Sought: the biaxial strain in the (0001) plane at which MnGaPt (P6_3/mmc) has a volume per atom of 13.460 Å³, within 0.020 Å³. Calculated with LDA in VASP 6.6.1. The settings open to calculation are -2.4, -1.6, -0.8 and 0 %, and no others.

First run at 0 %: 13.723 Å³. The current value is too high. It is known that stretching a crystal usually gives it more volume. The next setting is therefore −0.8 %, giving 13.592 Å³.

Taking the last two runs as a straight line, the target falls at about −1.61 %. The closest setting available, −1.6 %, yields 13.464 Å³. With 13.464 Å³, the run at −1.6 % meets the target after three runs.